### Searching crystals that contain oxygen for a target minimum direct gap

The question is which of 10 crystals that contain oxygen has a minimum direct gap of 3.787 eV, within 0.100 eV. The minimum direct gap is calculated with PBEsol in SIESTA 5.4.2, one candidate at a time. The following values of the formation energy were calculated earlier. There is one per candidate.

| candidate | formation energy (eV/atom) |
|---|---|
| Ge2SnCO8 (Cmm2) | -1.121 |
| SiGeSn2O8 (I-4) | -1.833 |
| HfO2 (Pbca) | -3.693 |
| HfSi2O6 (C222) | -2.894 |
| LaScO3 (R3c) | -3.678 |
| NaTaO2 (P6_3/mmc) | -2.403 |
| NaLaTi2O6 (P4/mmm) | -3.335 |
| SrLaZnSbO6 (F-43m) | -2.339 |
| ScAl2InO6 (Imm2) | -2.862 |
| LuScAl2O6 (Imm2) | -3.403 |

Among crystals that contain oxygen, a higher formation energy usually goes with a smaller minimum direct gap. The search uses this to pick the next candidate.

Candidate one is Ge2SnCO8. Its calculated minimum direct gap is 0.733 eV. The result is below the target. The next candidate should have a lower formation energy. That is ScAl2InO6, at -2.862 eV/atom, which gives 2.288 eV. The value is too low. The next crystal, HfO2, has a lower formation energy of -3.693 eV/atom. The result is 3.809 eV. This crystal reaches 3.787 eV within the tolerance. The search stops here.